Which of the 12 crystals that contain aluminium has a maximum zone-centre phonon frequency without LO shift of 409.52 cm⁻¹? A result within 10.00 cm⁻¹ is accepted, and the maximum zone-centre phonon frequency without LO shift is obtained for each candidate separately from PET-OMat-S calculations in UPET 0.3.1.

The following values of the mean nearest-neighbour distance are available from earlier calculations.

| candidate | mean nearest-neighbour distance (Å) |
|---|---|
| Sc5Al2InN8 (I-4m2) | 2.01 |
| Al5GaAs3N3 (P3m1) | 2.10 |
| ScAlN2 (R3m) | 1.96 |
| Al5Ni2AgRu (Pmm2) | 2.44 |
| Al4SbAs3 (P3m1) | 2.51 |
| Al8As5P3 (Pm) | 2.42 |
| Al6Pt3Rh (P3m1) | 2.53 |
| Y4Sc3AlN8 (P2/m) | 2.30 |
| Al3Ga (Cmmm) | 2.87 |
| AlGaNiRu (P4mm) | 2.56 |
| AlIn5P6 (Immm) | 2.66 |
| Al2GaInSb4 (P-4m2) | 2.72 |

Among crystals that contain aluminium, a larger mean nearest-neighbour distance has mostly been found to go with a lower maximum zone-centre phonon frequency without LO shift. The choice of candidates is guided accordingly.

The first candidate is Al2GaInSb4, and its maximum zone-centre phonon frequency without LO shift is found to be 315.95 cm⁻¹. As the result is too low, Al6Pt3Rh is taken next, its mean nearest-neighbour distance of 2.53 Å being smaller. The calculation gives 349.45 cm⁻¹. If the last two results are joined by a straight line, the target corresponds to a mean nearest-neighbour distance of roughly 2.19 Å. Among those not yet calculated, Al5GaAs3N3 (2.10 Å) is nearest, and the result is 646.95 cm⁻¹. The linear estimate from the last two results is a mean nearest-neighbour distance of about 2.44 Å. Since Al5Ni2AgRu, at 2.44 Å, is the closest candidate remaining, it is calculated next, giving 411.28 cm⁻¹. This crystal meets the target within the tolerance, and no further candidates are examined after four runs.